**Which strain along [100] under uniaxial stress gives Si4GeC (Imm2) the transverse strain we want**

Take Si4GeC (Imm2). Which strain along [100] under uniaxial stress gives it a transverse strain of 0.88 %, to within 0.08 %? We'll find out by running PBEsol in VASP 6.6.1. We can't pick any setting we like. We can run at -3, -1.5, +1.5 and +3 %, and only there.

Let's begin at +1.5 %. We get -0.40 %.
The last value was too low. We know a crystal that is stretched in one direction usually shrinks across it. That tells us the side to search. -3 % is next, and it gives 0.85 %.
That is inside the tolerance. We end the search after two runs.